Which of 12 tantalum-doped crystals that contain nitrogen has a substitution energy of 0.64 eV, within 0.08 eV? To answer this, the substitution energy is computed with r2SCAN, using VASP 6.6.1, for one candidate at a time.

Values of the distance to the site's neighbours for the candidates are known from earlier calculations and are collected below.

| candidate | crystal structure | defect | mean distance to neighbours (Å) |
|---|---|---|---|
| ZrHfN | Pmn2_1 | Ta-doped, cell of 24 atoms | 2.205 |
| V2CN | P4/mmm | Ta-doped, cell of 32 atoms | 2.120 |
| Nb2Cr2CN | P4mm | Ta-doped, cell of 24 atoms | 2.181 |
| Hf5N4 | R-3m | Ta-doped, cell of 36 atoms | 2.278 |
| Hf4CN | Cmmm | Ta-doped, cell of 24 atoms | 2.199 |
| W2MoN3 | P-6m2 | Ta-doped, cell of 24 atoms | 2.181 |
| Zr3HfN4 | Pm-3m | Ta-doped, cell of 32 atoms | 2.312 |
| ZrHf3N4 | P4/mmm | Ta-doped, cell of 32 atoms | 2.240 |
| Mg3WN4 | Pmn2_1 | Ta-doped, cell of 32 atoms | 1.944 |
| Zr2NbC2N | P-3m1 | Ta-doped, cell of 24 atoms | 2.262 |
| Zr2HfN3 | P-3m1 | Ta-doped, cell of 24 atoms | 2.255 |
| VMoN2 | P-6m2 | Ta-doped, cell of 36 atoms | 2.136 |

For tantalum-doped crystals that contain nitrogen, earlier results show a general trend: where the distance to the site's neighbours is larger, the substitution energy is mostly higher. This trend guides the choice.

The calculation for Ta-doped VMoN2, the first candidate, gives 0.39 eV. Because the last result is too low, the search moves to a crystal with a larger distance to the site's neighbours, namely Ta-doped Nb2Cr2CN (2.181 Å). The result is -0.11 eV. With Ta-doped Nb2Cr2CN, the result moves away from the target rather than toward it. The distance to the site's neighbours is evidently not all that counts, and further candidates are needed. Because the last result is too low, the search moves to a crystal with a larger distance to the site's neighbours, namely Ta-doped ZrHf3N4 (2.240 Å). The result is 1.89 eV. A straight line through the last two results places the target at a distance to the site's neighbours of about 2.203 Å. Of the remaining candidates, Ta-doped ZrHfN comes nearest, with 2.205 Å, and it gives 0.66 eV. Since this result is within the tolerance of the target value, the search among the candidates is complete.